Crystals that contain zirconium with a target mean nearest-neighbour distance: a computational search

Among 15 crystals that contain zirconium, we seek one with a mean nearest-neighbour distance of 2.906 Å within 0.030 Å. The mean nearest-neighbour distance is calculated for one candidate at a time with LDA in CP2K 2026.2.

Known values of mean atomic mass for the candidates are given below.

```
candidate            mean atomic mass (u)
Zr3N4 (I-43d)                          47
ZrTiO4 (P2_1/m)                        34
ZrTi3Ni4Ge4 (P-43m)                    63
ZrSnO4 (I4_1/a)                        46
ZrTiCo2Bi2 (P-4m2)                    112
Zr10SiSb6As (P-31m)                    97
ZrMoPI (Pmm2)                          86
Zr2Se3S (P3m1)                         75
ZrTiC2 (C2/m)                          41
ZrAlC2 (P4/mmm)                        36
Zr2PC (R-3m)                           56
ZrGa3 (I4/mmm)                         75
ZrBi (P6_3/mmc)                       150
Zr6Al2CO (C2/m)                        63
ZrMn2SnO6 (R3)                         42
```

Among crystals that contain zirconium, previous calculations indicate that a higher mean atomic mass generally accompanies a larger mean nearest-neighbour distance, and the selection is made accordingly.

The search starts with ZrGa3, which gives 2.755 Å.

This result is too low, so a crystal with a higher mean atomic mass is chosen next: ZrMoPI, with a mean atomic mass of 86 u. It gives 2.630 Å.

For ZrMoPI, the value departed from the target against expectation, so the mean atomic mass alone does not determine the outcome. The search proceeds nonetheless. With the result too low, ZrTiCo2Bi2 is selected for its higher mean atomic mass (112 u). Its calculated value is 2.594 Å.

The result for ZrTiCo2Bi2 moved away from the target, contrary to the rule of thumb, indicating that the mean atomic mass is not the only factor. The search continues. With the result too low, ZrBi is selected for its higher mean atomic mass (150 u). Its calculated value is 2.912 Å.

With this result, the desired crystal has been found after four runs in total.